Using r2SCAN+D3(BJ) in the unnamed plane-wave code, we will calculate the lattice parameter a of 15 crystals of space group I-4 one by one until we find one at 4.8350 Å, allowing a deviation of 0.0600 Å.

We already know the mean atomic mass of all candidates. It is listed below.

| candidate | mean atomic mass (u) |
|---|---|
| Al2GaInN4 | 36.82 |
| Ca2SiGeN4 | 29.61 |
| NbSbS4 | 57.15 |
| LiIn2AgTe4 | 106.86 |
| Sc2TaVO8 | 37.48 |
| Mg2SiGeN4 | 25.67 |
| SrCaZrTiO6 | 36.28 |
| MgZnCd2Se4 | 78.80 |
| NbPS4 | 42.02 |
| AlGaCu2Te4 | 91.77 |
| BeCu2GeTe4 | 89.89 |
| LiGa2AgSe4 | 71.27 |
| NbInS4 | 55.99 |
| ZnCu2GeTe4 | 96.94 |
| Zn2SiGeAs4 | 66.40 |

Among crystals of space group I-4, those with a higher mean atomic mass have mostly shown a larger lattice parameter a in earlier results. That rule guides the choice here. As a first try, LiIn2AgTe4 gives 6.4555 Å. Because the result is too high, we choose Ca2SiGeN4, whose mean atomic mass of 29.61 u is lower. Its result is 5.3198 Å. That is too high, so next is a crystal with a lower mean atomic mass: Mg2SiGeN4, at 25.67 u. It gives 4.6240 Å. So far the search has not found a match. From the results and the rule that guided the search, the crystal we want should have a mean atomic mass between 25.67 u and 29.61 u, yet none of the remaining candidates falls in that range. The closest result came from Mg2SiGeN4, with 4.6240 Å.